**Locating a crystal with a chosen transverse speed of sound among crystals of space group Cm**

Among 10 crystals of space group Cm, we look for one with a transverse speed of sound of 1.05 km/s, within 0.09 km/s, calculating the transverse speed of sound with PET-OMat-S in UPET for one candidate at a time. The mean atomic mass is already known for every candidate and is listed below.

```
candidate     mean atomic mass (u)
Al3Ga3Sb2N4                  49.14
TaBiSe4                     117.64
Si4Ge3Pb2C3                  65.06
Rb2Sn4Br5Cl5                 76.41
Si7GeSn2C2                   44.22
Ga3In3Sb5As                 103.11
Si7GeSn4                     62.01
Zr7HfC3N5                    57.70
CoCu5Pt                      81.68
Al5GaSb3P3                   55.24
```

Earlier results for crystals of space group Cm show that those with a higher mean atomic mass mostly have a lower transverse speed of sound, and we use this to guide the choice among them.

We begin with Si7GeSn4, whose transverse speed of sound comes out at 2.91 km/s. The value lies above the target, so we move to Ga3In3Sb5As, whose higher mean atomic mass of 103.11 u should help. It gives 2.05 km/s. This is too high, so we turn to a crystal with a higher mean atomic mass: TaBiSe4, whose mean atomic mass is 117.64 u. It gives 1.07 km/s. The result falls within the tolerance, so this is the crystal the search was after.